Target: a uniaxial stress of −2.7 GPa for Mg6ZnS7 (R-3m), within 0.3 GPa, to be reached by adjusting the strain along [0001] under uniaxial stress. Runs use PET-OMat-S+D3(BJ) in UPET. Possible settings: -2, -1, +1 and +2 % only.

Starting at +1 %: 1.3 GPa. Next run: −2 %, chosen because the value is too high and more stretching needs more tensile stress. It gives −2.7 GPa. Target reached within the tolerance after two runs, so no further runs are needed.